The question here is which biaxial strain in the (001) plane gives AlNiCu2 (P2/m) a density of 7.444 g/cm³, within 0.010 g/cm³. I calculated it with PET-OMat-S in UPET 0.3.1. Runs are possible at -1, -0.5, 0, +0.5 and +1 % and at no other settings.

I started at -0.5 %, which gives 7.389 g/cm³.

The result so far is too low. Since stretching a crystal usually lowers its density, I moved to -1 %, which gives 7.439 g/cm³. The target of 7.444 g/cm³ is met within the tolerance, and the search stops.